The question here is at which pressure the electronic permittivity of Al3InN4 (Pm-3m) reaches 5.793, within 0.010. We answer it with calculations using LDA in VASP 6.6.1. Keep in mind that runs exist for 0, 3, 6 and 9 GPa only.

We start at 9 GPa, which gives 5.772. With the first run at the edge of the range and its value too low, there is just one direction left. We continue with 6 GPa and obtain 5.823. For the settings available, 5.793 cannot be hit. It lies between the results of the neighbouring settings 6 GPa and 9 GPa, and neither is within the tolerance. The nearest result is 5.772, from 9 GPa. Drawing a straight line between the two gives about 7.8 GPa for the target.